**Tuning the density of Sr2HfTiO6 (Amm2) by biaxial strain in the (001) plane**

This search varies the biaxial strain in the (001) plane for Sr2HfTiO6 (Amm2). The target is a density of 6.28 g/cm³, give or take 0.01 g/cm³. The calculations use MACE-MPA-0+D3(BJ) in MACE 0.3.16. We can run at -2.4, -1.6, -0.8 and 0 %. No other settings are possible.

At -1.6 %, the first run yields 6.41 g/cm³. The value so far is too high. We know that stretching a crystal usually lowers its density. This points to -0.8 % as the next setting. It gives 6.34 g/cm³.

A linear estimate from the last two runs points to about -0.11 %. We run at 0 %, the closest setting available. The result is 6.28 g/cm³. The tolerance is met, so the search ends. It took three runs in total.